# Finding a crystal with the wanted minimum direct gap among crystals of two elements

Out of 10 crystals of two elements, I wanted one whose minimum direct gap came to 0.963 eV within 0.200 eV. I ran LDA calculations in Elk, one candidate after another. The geometries came from an earlier relaxation with r2SCAN. Here is the mean atomic mass for each candidate, which was known beforehand.

```
candidate    structure  mean atomic mass (u)
CaF2            P4/mmm                    26
InP           wurtzite                    73
MgO          rock salt                    20
GaP        zinc blende                    50
La2O3            P-3m1                    65
Si3Ge             P3m1                    39
PbSe          P6_3/mmc                   143
AlSb       zinc blende                    74
SnC        zinc blende                    65
SrO          rock salt                    52
```

Among crystals of two elements, earlier results showed mean atomic mass and minimum direct gap mostly moving in opposite directions: a higher mean atomic mass usually meant a smaller minimum direct gap. This guided the choice.

First I calculated CaF2. Its minimum direct gap was 5.511 eV.

That was too high, so I took a crystal with a higher mean atomic mass next: PbSe, with a mean atomic mass of 143 u. It gave 1.046 eV.

With this crystal inside the tolerance, the search was complete after two runs.